Task: among 14 crystals that contain oxygen, find one whose mean nearest-neighbour distance is 2.0970 Å, within 0.0200 Å. Candidates are computed one after another. We use CHGNet 0.3.0 in the chgnet package.

Below, each candidate appears with its known mean atomic mass.

```
candidate  structure  mean atomic mass (u)
LiTaO3          R-3c                    47
Si2N2O        Cmc2_1                    20
Si2GeO6           C2                    25
Na5MnSO2      P4/mmm                    26
NbO2F         P4/mmm                    36
La2TiZnO6        R-3                    49
Ti3NiO6           R3                    30
ScAlO3          Pnma                    24
Dy2TeO2       I4/mmm                    97
NaNiO2          R-3m                    28
Ga2MoO6     P4_2/mnm                    37
ZrHfSi2O8       C222                    38
PbZrO3          Amm2                    69
Fe2OF3        Pmn2_1                    31
```

For crystals that contain oxygen, mean atomic masses and mean nearest-neighbour distances mostly rise together in earlier results. So a higher mean atomic mass points to a larger mean nearest-neighbour distance. The choice follows this rule.

The search begins with Si2N2O. It gives 1.6800 Å.

This is too low. So a crystal with a higher mean atomic mass comes next. That is PbZrO3, with a mean atomic mass of 69 u. It gives 2.1128 Å.

This crystal is the one we were looking for. The search ends.